The volume per atom of crystals of space group P1 that contain oxygen and a search for a target value

Which of 10 crystals of space group P1 that contain oxygen has a volume per atom of 13.09 Å³, within 0.30 Å³? Calculations in MACE with MACE-MPA-0 answer this, one candidate after another. The following table gives one known value per candidate, the mean atomic mass.

```
candidate       mean atomic mass (u)
LuGaAg2O4                         66
AlInP6O18                         24
TaNb2VO10                         41
Si3SnO8                           28
Na2Ga2SiGe3O12                    31
Sc2TeSeO                          62
Li2Sc2SiGe3O12                    27
YScNb2O8                          37
Mg3ZnCd2O6                        38
K8TiPbO8                          39
```

We use a rule from earlier results for crystals of space group P1 that contain oxygen. In these crystals, the volume per atom mostly rises with the mean atomic mass. So a higher mean atomic mass points to a larger volume per atom.

The first crystal tried is K8TiPbO8. The result is 20.75 Å³.

This is above the target. A lower mean atomic mass should help. AlInP6O18 has a mean atomic mass of 24 u, and its result is 13.07 Å³.

This is within the tolerance of the target. This crystal is the one we were looking for.